We look for a crystal with a transverse speed of sound of 3.166 km/s, allowing 0.050 km/s, among 12 crystals that contain tantalum. One candidate at a time is calculated with PET-OMat-S in UPET 0.3.1. The table below lists the mean nearest-neighbour distance of each candidate, taken from earlier calculations.

\begin{tabular}{lrr}
\hline
candidate & structure & mean nearest-neighbour distance (Å) \\
\hline
HfTa3C4 & Pm-3m & 2.2573 \\
TaCo2Mo & Cmmm & 2.6558 \\
TaFeO4 & I-4m2 & 1.9971 \\
TaNbMo2 & Cmmm & 2.7711 \\
TaAl2Ag & I4/mmm & 2.8470 \\
Sc2TaNbRu4Si4 & Pm & 2.5332 \\
TaNi2PtSi4 & Pm & 2.3508 \\
TiTaCo2 & P4/mmm & 2.5580 \\
TaVP2 & Imm2 & 2.4436 \\
TaAlFe2 & Heusler & 2.5558 \\
Ta2NbCo9 & P-3m1 & 2.5721 \\
Ta5AlC6 & P-3m1 & 2.2197 \\
\hline
\end{tabular}

Earlier data on crystals that contain tantalum show a tendency that helps here. Those with a larger mean nearest-neighbour distance mostly have a lower transverse speed of sound, and the next candidate is chosen accordingly. For TaAl2Ag, the first candidate, the calculated transverse speed of sound is 2.281 km/s. The value is too low. A smaller mean nearest-neighbour distance should help, so TaVP2 (2.4436 Å) is next. Its result is 3.583 km/s. A linear estimate through the last two results gives a mean nearest-neighbour distance of about 2.5728 Å. Next is Ta2NbCo9, with 2.5721 Å, the closest among the remaining candidates. The result is 3.210 km/s. This crystal meets the target of 3.166 km/s, and the search stops after three runs.